A crystal with the wanted formation energy among crystals that contain calcium

The aim is to find, among 9 crystals that contain calcium, one with a formation energy of -0.515 eV/atom, within 0.100 eV/atom. We calculate the formation energy for one candidate at a time with MACE-MPA-0 in MACE 0.3.16.

The table below lists the mean nearest-neighbour distance of each candidate, as found in earlier calculations.

```
candidate    structure  mean nearest-neighbour distance (Å)
Ca3Ag8           Im-3m                                 2.92
CaZn2           P6/mmm                                 2.80
BaCa3O4           C2/m                                 2.41
SrCaTiNbO6       F-43m                                 2.15
Ca2ScBiO6       P4/mmm                                 2.19
SrCa3       Cu3Au type                                 4.01
CaZn3Se4          Amm2                                 2.53
Ca2TaInO6       P4/mmm                                 2.14
CaSc2ZrO6          R32                                 2.05
```

Earlier results for crystals that contain calcium show that those with a larger mean nearest-neighbour distance mostly have a higher formation energy. This helps decide which candidate to try next. The first candidate is SrCaTiNbO6, with a formation energy of -3.068 eV/atom. That is too low, so next comes a crystal with a larger mean nearest-neighbour distance: CaZn2, at 2.80 Å. It gives -0.290 eV/atom. That is too high, so next comes a crystal with a smaller mean nearest-neighbour distance: CaZn3Se4, at 2.53 Å. It gives -0.895 eV/atom. No match this time. For the target (-0.515 eV/atom), the results and the selection rule point to a mean nearest-neighbour distance somewhere between 2.53 Å and 2.80 Å, and none of the candidates left to try lies there. Closest so far: CaZn2, with -0.290 eV/atom.